**Search over biaxial strain in the (0001) plane for a specified volume per atom of GeSb4Te7 (P-3m1)**

The question is at which biaxial strain in the (0001) plane the volume per atom of GeSb4Te7 (P-3m1) reaches 32.711 Å³, within 0.070 Å³. Calculations with rVV10 in the unnamed code are used to answer it. No settings other than -2.4, -1.2, 0, +1.2 and +2.4 % could be computed in this series.

The series began at 0 %, with a result of 33.114 Å³. The present result is too high, and because stretching a crystal usually gives it more volume, the appropriate side of the range is clear. The next run, at -2.4 %, returned 32.362 Å³. The last two results, joined by a straight line, indicate roughly -1.3 %. At -1.2 %, the closest setting, the result was 32.748 Å³. This result falls within the accepted tolerance around the target of 32.711 Å³. No further setting was tested.